For ZnO (single layer), we look for the biaxial strain in its plane that brings the minimum direct gap to 4.700 eV, within 0.030 eV. The runs are done with HSE06@PBE in GPAW. Before these calculations, all structures were relaxed with a different method, PBEsol. Runs can only be done at 0, +0.75, +1.5 and +3 %. Nothing in between is available.

The search begins at 0 %, with a result of 4.970 eV. With the first run at an extreme setting giving too high a value, there was only one way to go, and +0.75 % was run next, giving 4.834 eV. Joining the last two results by a straight line gives about +1.49 % for the target. At +1.5 %, the nearest setting, the result is 4.695 eV. This meets the tolerance, which ends the search after three runs.